# Finding the biaxial strain in the (001) plane that gives SnO2 (P4_2/mnm) a target mean nearest-neighbour distance

To find the biaxial strain in the (001) plane that brings the mean nearest-neighbour distance of SnO2 (P4_2/mnm) to 2.0609 Å (within 0.0030 Å), I ran a series of rigid-ion Morse calculations with LAMMPS. The settings available are -2, -1, 0, +1 and +2 %. No other values can be run.

A first calculation at 0 % comes out at 2.0394 Å.

At this point the result is too low. The physics helps here: stretching a crystal usually moves its atoms apart. So +2 % is the sensible next step, and it returns 2.0682 Å.

The target now lies between the results at 0 % and +2 %, so the next run is at +1 %, in between. It gives 2.0604 Å.

That meets the target within the tolerance, and the search ends here.

Below is a summary of every calculation mentioned above, listed in the order it was done.

| strain (%) | mean nearest-neighbour distance (Å) |
|---|---|
| 0 | 2.0394 |
| 2 | 2.0682 |
| 1 | 2.0604 |